Search over thickness of a film with (010) faces for a target band gap in Ca2PbO4 (Pbam)

Objective: a band gap of 1.496 eV ± 0.004 eV for Ca2PbO4 (Pbam), reached by adjusting the thickness of a film with (010) faces. Method: PBE+D3, run in SIESTA. Relaxation of the structures had been done separately with PBE. Only 5, 9.9, 14.9 and 19.8 Å are available as settings for the runs.

The first run, at 14.9 Å, gives 1.505 eV.

Since the value is too high and one run does not show the trend, the next run is at 9.9 Å. Result: 1.568 eV.

The step was in the wrong direction. A run at 19.8 Å, on the other side, returns 1.496 eV.

The search ends here, since the result is close enough to the target. Total: three runs.